Which biaxial strain in the (0001) plane brings Hf3SnSe8 (P-3m1) to the wanted density?

Our target is a density of 7.24 g/cm³ for Hf3SnSe8 (P-3m1), within 0.01 g/cm³. We vary the biaxial strain in the (0001) plane and calculate each setting with PBE+D3(BJ) in the unnamed plane-wave code. At present the workflow accepts just the settings -0.8, 0, +0.8 and +1.6 %.

We start at 0 % and get 7.16 g/cm³.

The result so far is too low. Since stretching a crystal usually lowers its density, the search moves to -0.8 %, which gives 7.24 g/cm³. That meets the tolerance, and the search for 7.24 g/cm³ ends here.